We look for the biaxial strain in the (001) plane that brings the minimum direct gap of Ge2SiN4 (P2_1/m) to 3.13 eV within 0.01 eV, calculating with LDA in VASP 6.6.1. Within this protocol, a run can be made at each of 0, +0.8, +1.6 and +2.4 %, and at no setting outside this list.

A first calculation at +0.8 % returns 3.06 eV. A second run at +1.6 % is needed, as the value is too low and one point alone cannot show which way to go. It yields 2.97 eV.

The last two runs, joined by a straight line, point to roughly +0.18 %. The closest setting that can be used is 0 %, and it yields 3.12 eV. The deviation from the target is now within the tolerance. The search therefore ends after three runs.

Each run mentioned above appears once in the table below, in the order of execution.

```
strain (%),minimum direct gap (eV)
0.8,3.06
1.6,2.97
0,3.12
```